## BaGa2H2 (P-3m1): setting transverse strain by strain along [0001] under uniaxial stress

BaGa2H2 (P-3m1): the strain along [0001] under uniaxial stress that gives a transverse strain of -0.20 % within 0.04 % is sought. Each run uses r2SCAN in VASP 6.6.1. The available settings are -3, -1.5, +1.5 and +3 %, and no others can be run.

At -3 % the result is 0.45 %.

As a crystal that is stretched in one direction usually shrinks across it, a value that is too high calls for a step toward +1.5 %. That run gives -0.21 %.

This is within tolerance of the target, so the search ends.